# Finding the pressure that gives BaSe (rock salt) a wanted Young's modulus

We determine the pressure for which the Young's modulus of BaSe (rock salt) equals 65 GPa within 1 GPa, and we do so by running PBEsol calculations in VASP 6.6.1. Only the settings 0, 1.5, 3 and 6 GPa are open to us for calculations.

At 0 GPa, our first run yields 58 GPa. I start at one end of the range, and the result falls short. This leaves settings on one side only. With 3 GPa, the value becomes 65 GPa. The search stops here, with two runs in total, because this value matches 65 GPa closely enough.